Which strain along [111] under uniaxial stress puts the density of LiInAg2 (Heusler) at 7.81 g/cm³, allowing 0.01 g/cm³ either way? Runs with r2SCAN in VASP 6.6.1 provide the answer. Runs were possible at a fixed set of values, namely -1, 0, +1 and +2 %.

At 0 %, the first calculation yields 7.90 g/cm³. A known effect guides the next step: stretching a crystal usually lowers its density. The value so far is too high. So the search moves to +1 %. That run gives 7.86 g/cm³. By a linear estimate, the target lies near +2.3 %. The next run uses the closest setting, +2 %. It returns 7.81 g/cm³. It lies within the tolerance of the target. No further run is needed.